Here there are 10 crystals of space group I4/mmm that contain cadmium, and the goal is the one whose volume per atom comes to 17.6 Å³, within 0.4 Å³. Each candidate is calculated separately with PBEsol, using VASP. The table below gives the mean atomic mass, which we already have for each candidate.

<table>
<tr><th>candidate</th><th>mean atomic mass (u)</th></tr>
<tr><td>In2CdF4</td><td>60</td></tr>
<tr><td>Cd4PbS5</td><td>82</td></tr>
<tr><td>Mg2CdPbF8</td><td>43</td></tr>
<tr><td>Al5Cd2</td><td>51</td></tr>
<tr><td>Cd5Se4O</td><td>89</td></tr>
<tr><td>SrCd2Si2</td><td>74</td></tr>
<tr><td>In2Cd5Ag</td><td>112</td></tr>
<tr><td>Na5Cd2As3</td><td>56</td></tr>
<tr><td>ZrCd3</td><td>107</td></tr>
<tr><td>MnCd2O4</td><td>49</td></tr>
</table>

Among earlier results for crystals of space group I4/mmm that contain cadmium, those with a higher mean atomic mass mostly have a larger volume per atom, so that is what guides the choice here.

Beginning with Cd4PbS5, we get a volume per atom of 21.0 Å³. We're above the target, so we pick In2CdF4, whose mean atomic mass of 60 u is lower. That gives 18.4 Å³. Drawing a straight line through the last two points, the target should sit near a mean atomic mass of 53 u. The closest remaining candidate is Al5Cd2, at 51 u, which gives 17.9 Å³. So this is the crystal we were looking for.